**Adjustment of pressure to meet a lattice parameter c specification for AlAuTeSe (P4mm)**

The task is to locate the pressure at which AlAuTeSe (P4mm) reaches a lattice parameter c of 11.216 Å, with a tolerance of 0.020 Å. Calculations were done with r2SCAN in VASP. Runs are available only at 0, 2, 4 and 8 GPa.

At 0 GPa, the starting point, the result is 11.424 Å. The value so far is too high. Since pressure usually shortens the lattice parameters, the next run moves to 4 GPa, which gives 11.203 Å. That is within tolerance of the target, so the search stops here. For reference, interpolation gives about 3.76 GPa as the setting for exactly 11.216 Å.